Tuning the band gap of SnO2 (rutile) through the biaxial strain in the (100) plane

At which biaxial strain in the (100) plane does the band gap of SnO2 (rutile) reach 4.035 eV, within 0.020 eV? We answer this with QSGW calculations in VASP 6.6.1. The geometries were taken from an earlier relaxation carried out with r2SCAN. Runs can be carried out at -0.75, 0, +0.75 and +1.5 % but not in between or beyond these settings.

A first calculation at 0 % yields 3.929 eV. Since the result is too low and the direction is not yet known, a second run at +0.75 % is needed. It yields 3.821 eV. A linear estimate through the two most recent results points to about -0.74 %. At -0.75 %, the nearest setting available, we get 4.044 eV. This meets the tolerance, and the search ends here, having taken three runs in total.